## Finding the biaxial strain in the (0001) plane that gives BN (P6_3/mmc) a chosen minimum direct gap

At which biaxial strain in the (0001) plane does the minimum direct gap of BN (P6_3/mmc) reach 3.356 eV, within 0.010 eV? Calculations with LDA in Quantum ESPRESSO 7.5 answer this. For this question the available settings are -1, 0, +1 and +2 %, and the answer must be drawn from among them.

The search starts at +2 %, where the calculation gives 3.281 eV. Because the opening run used a setting at the end of the range and fell short, every remaining candidate lies on a single side of it. We take +1 % next and obtain 3.360 eV. The target of 3.356 eV is thus met within the tolerance, and the search ends.